To identify which of 8 crystals of space group Pm-3 had a degree of spin polarisation near the Fermi level of 14.87 % within 1.00 %, the candidates were calculated individually with PBE in VASP 6.6.1. For each candidate, the mean nearest-neighbour distance obtained in earlier calculations is listed in the table that follows.

```
candidate  mean nearest-neighbour distance (Å)
V6AuSi                                   2.409
V6AlIn                                   2.413
Mn6AlIn                                  2.255
Ti6GaPb                                  2.623
CoIrMo6                                  2.517
V6NiSi                                   2.406
V6GaPb                                   2.403
Mn6AlSi                                  2.271
```

Earlier results for crystals of space group Pm-3 showed that those with a larger mean nearest-neighbour distance mostly had a lower degree of spin polarisation near the Fermi level, and this guided the choice of candidates. The first calculation, for V6GaPb, yielded 26.60 %. As the value exceeded the target, the next candidate was CoIrMo6, whose mean nearest-neighbour distance was larger at 2.517 Å. The result was 11.48 %. The value lay below the target, so the search moved to a smaller mean nearest-neighbour distance. For V6AlIn, with 2.413 Å, the calculation gave 15.43 %. The value agreed with the target of 14.87 %, so this crystal was taken as the one sought.